### Finding the biaxial strain in the (001) plane that gives Nb2VN3 (C2/m) a desired volume per atom

The aim here is to find the biaxial strain in the (001) plane at which Nb2VN3 (C2/m) has a volume per atom of 10.185 Å³ to within 0.030 Å³. We address this with r2SCAN in VASP. Runs are available at 0, +1, +2 and +3 % and at no other settings.

A first run at 0 % returns 9.991 Å³. The value so far is too low. Since stretching a crystal usually gives it more volume, the next run moved to +1 %, which gave 10.127 Å³. The direction was right, but the step was too small. A run at +2 % gives 10.265 Å³. Between +1 % and +2 %, two neighbouring settings, the result passes through 10.185 Å³, yet neither run is within the tolerance. We therefore report +1 % as the closest, at 10.127 Å³, and note that linear interpolation gives about +1.4 %.